Which of 14 crystals that contain germanium has a minimum direct gap of 1.212 eV, within 0.100 eV? To find out, the minimum direct gap was calculated for one candidate after another with PBE in CP2K. The geometries come from an earlier relaxation with PBEsol.

For each candidate, the known mean atomic mass is shown in the table below.

```
candidate    structure  mean atomic mass (u)
TiGeC2          P6_3mc                    36
Zr3Ge3N8            R3                    43
ZrGe3O8           Cmmm                    36
NaGeNO          Pca2_1                    31
Si2Ge3SnN8          Pm                    36
ZrTiGe2O6          R3m                    38
Si3GeO8           Fmm2                    24
Ge5Te3S2            Cm                    81
Ti2SiGeN4O2         P1                    28
MgZnGe2O6           R3                    33
SiGeO4              Pc                    27
Si2Ge3SnN8        Imm2                    36
Hf2GeO6           Immm                    58
HfGeO4           P-6m2                    53
```

Among crystals that contain germanium, previous results show that the minimum direct gap is mostly smaller where the mean atomic mass is higher, so the choice was guided by the mean atomic mass.

For the first candidate, Si2Ge3SnN8 (Imm2), the minimum direct gap is 2.231 eV.

Since the result is too high, I moved to HfGeO4, whose mean atomic mass is higher at 53 u, and this gives 4.328 eV.

The rule of thumb does not work for HfGeO4, whose result moved away from the target. The mean atomic mass is evidently not the whole story, and the search goes on. Since the result is too high, I moved to Ge5Te3S2, whose mean atomic mass is higher at 81 u, and this gives 0.474 eV.

As this is too low, a crystal with a lower mean atomic mass was needed, and Hf2GeO6, at 58 u, gives 1.216 eV.

This is within the tolerance, so this crystal is the one that was being looked for.